The aim is to find the pressure at which NaCNO (R3m) attains a volume per atom of 11.491 Å³, to within 0.200 Å³. Calculations with PBEsol in VASP 6.6.1 provide the answer. Only the settings 0, 4, 8 and 12 GPa enter the calculations, so the answer must come from among them.

We begin at 0 GPa and obtain 14.186 Å³.

The search now has a value that is too high. Because pressure lowers the volume per atom, it turns to 8 GPa, and this run produces 11.601 Å³.

The value now falls within the tolerance, which ends the search after two runs.